### Reaching a target volume per atom in SnS2 (CdI2 type) through the biaxial strain in the (0001) plane

To find the biaxial strain in the (0001) plane at which SnS2 (CdI2 type) has a volume per atom of 21.538 Å³ (within 0.030 Å³), I ran LDA calculations in the unnamed code. We can run the calculations at -2.4, -1.6, -0.8 and 0 % and at no other setting.

I started at 0 %, which gives 21.708 Å³.
So far the value is too high. The next setting follows from the fact that stretching a crystal usually gives it more volume, which points to -1.6 %. Its result is 21.374 Å³.
From the last two runs, a linear estimate lands at about -0.81 %. At -0.8 %, the closest setting available, the result is 21.549 Å³.
With this result inside the tolerance, the search is complete after three runs.